Finding the biaxial strain in the (001) plane that gives Ba2TiSnO6 (Pmm2) a chosen band gap

The aim is to find the biaxial strain in the (001) plane at which the band gap of Ba2TiSnO6 (Pmm2) reaches 1.44 eV, within 0.03 eV. Calculations with WC in GPAW answer this. Each crystal structure had first been relaxed using PBE. The available runs cover the settings -2, -1, 0, +1 and +2 %. No other setting can be run.

At 0 %, the result is 1.72 eV. Since the value is too high and one run gives no direction, the next run is at -2 %. It yields 1.97 eV.

A linear estimate from the last two results points to about +2.2 %. The run at +2 %, the closest available setting, gives 1.46 eV. This result lies within the tolerance, so the search ends here.